Sought is a crystal among 11 crystals of three elements whose transverse speed of sound lies within 0.1 km/s of 4.0 km/s. Calculations use LDA in Quantum ESPRESSO, one candidate after another.

The mean atomic mass of each candidate is already known:

| candidate | mean atomic mass (u) |
|---|---|
| NbAlO4 (C2/c) | 31 |
| YPb3S4 (Pm-3m) | 105 |
| BeHgS2 (R3m) | 68 |
| Zn2TeSe (P3m1) | 84 |
| Al4As3P (P-43m) | 45 |
| CsCaCl3 (cubic perovskite) | 56 |
| CdPb2S3 (P-3m1) | 104 |
| Al2PN (R-3m) | 25 |
| Al2AsP (P-4m2) | 40 |
| ScCuSn (half-Heusler) | 76 |
| PtRhSi (half-Heusler) | 109 |

Among crystals of three elements, a higher mean atomic mass has mostly gone with a lower transverse speed of sound in earlier results, so the search uses this as a guide.

1. Starting with BeHgS2, the result is 2.2 km/s.
2. To bring the value up, Al2PN is taken next, since its mean atomic mass is lower (25 u). The result is 4.0 km/s.

The search therefore ends here, after two runs, with the crystal that reaches 4.0 km/s.